Among 10 films that contain indium, which one has a band gap of 0.751 eV to within 0.070 eV? We calculate the band gap with PBE in VASP, taking one candidate at a time.

Earlier calculations provide the mean nearest-neighbour distance of every candidate. These values are collected in the following table.

| candidate | crystal structure | film | mean nearest-neighbour distance (Å) |
|---|---|---|---|
| InSe(010) | Pnnm | 16.7 Å | 2.7102 |
| ScInCdO4(11-20) | R3m | 3.5 Å | 2.0668 |
| In2SbAs(100) | Pmn2_1 | 9.1 Å | 2.7163 |
| YInN2(100) | P4/nmm | 3.4 Å | 2.1806 |
| In3SbAsP(010) | Imm2 | 8.9 Å | 2.6509 |
| In2TeC(11-20) | R3m | 6.0 Å | 2.3604 |
| In2O3(10-11) | R-3c | 4.6 Å | 2.0933 |
| AlInCu2O4(010) | C2/m | 4.6 Å | 1.8643 |
| Al3InO6(100) | – | 12 Å, In at the surface | 1.8151 |
| Al2InBi2As(010) | Cm | 6.7 Å | 2.6229 |

The search is guided by a trend seen in earlier results for films that contain indium, namely that those with a larger mean nearest-neighbour distance mostly have a smaller band gap.

The first candidate is In2O3(10-11). Its band gap is 1.039 eV.

Too high. Following the rule of thumb, we move to a larger mean nearest-neighbour distance and calculate YInN2(100) (2.1806 Å), which gives 0.709 eV.

The result agrees with the target within the tolerance, so the search ends with this crystal.